# The density of ZrS3 (P2_1/m) as a function of strain along [100] under uniaxial stress

For ZrS3 (P2_1/m), which strain along [100] under uniaxial stress brings the density to 3.684 g/cm³, give or take 0.005 g/cm³? We find out by running rVV10 in Quantum ESPRESSO. Only the settings -2, -1, 0, +1 and +2 % can actually be computed here.

Starting at 0 %, we obtain 3.637 g/cm³.
We are too low at the moment. Recall that stretching a crystal usually lowers its density. Following that, we try -1 % next, which gives 3.661 g/cm³.
Drawing a straight line through the last two results, we expect the target at about -2.0 %. At -2 %, the nearest setting we can use, the result is 3.685 g/cm³.
This lands close enough to 3.684 g/cm³, and we stop.

Here are all of these runs together, in the order in which we did them.

\begin{tabular}{lr}
\hline
strain (\%) & density (g/cm³) \\
\hline
0 & 3.637 \\
-1 & 3.661 \\
-2 & 3.685 \\
\hline
\end{tabular}